The biaxial strain in the (001) plane is sought at which the density of Ta4NbN5 (Amm2) comes to 14.055 g/cm³, to within 0.030 g/cm³. Runs use PBEsol with SIESTA 5.4.2. The answer is limited to the computed settings, which are -3, -2, -1 and 0 %.

First run: 0 %, giving 13.839 g/cm³. So far the value is too low. It is known that stretching a crystal usually lowers its density. Accordingly -2 % is tried next and yields 14.243 g/cm³.

Drawing a straight line through the last two runs puts the target near -1.1 %. The closest available setting is -1 %, which gives 14.040 g/cm³. This is within the tolerance of the target, and the search ends after three runs.